### TiNiO3 (R3c): reaching a target density by varying the biaxial strain in the (0001) plane

For TiNiO3 (R3c), the biaxial strain in the (0001) plane is changed until the density comes to 5.017 g/cm³, within 0.010 g/cm³. Method: r2SCAN. Program: VASP 6.6.1. Runs are available only at -2, -1, 0, +1 and +2 %.

At 0 %, the first run gives 5.130 g/cm³. Current value: too high. It is known that stretching a crystal usually lowers its density. That points to +1 %, which gives 5.076 g/cm³. By a straight line through the last two results, the target lies near +2.1 %. So the next run is at +2 %. It gives 5.023 g/cm³. This is within the tolerance. The search ends.

The table below gives every run described above, in order.

```
strain (%)  density (g/cm³)
0                     5.130
1                     5.076
2                     5.023
```